For In3Ni2 (P-3m1), we look for the share of In replaced by Al giving a mean nearest-neighbour distance of 2.46 Å, accepting results within 0.01 Å. The calculations use PET-OMat-S in UPET. Runs are possible at 0, 22.2, 55.6, 77.8 and 100 % and at no other setting.

The search begins with a run at 0 %. The result is 2.64 Å. The first run used a setting at the end of the available range, and its result was too high. Only settings on one side therefore remain, and the next to try is 55.6 %, which gives 2.49 Å. This moves towards the target without reaching it. Continuing in the same direction, 77.8 % gives 2.46 Å. This meets the target of 2.46 Å within the tolerance, which concludes the search.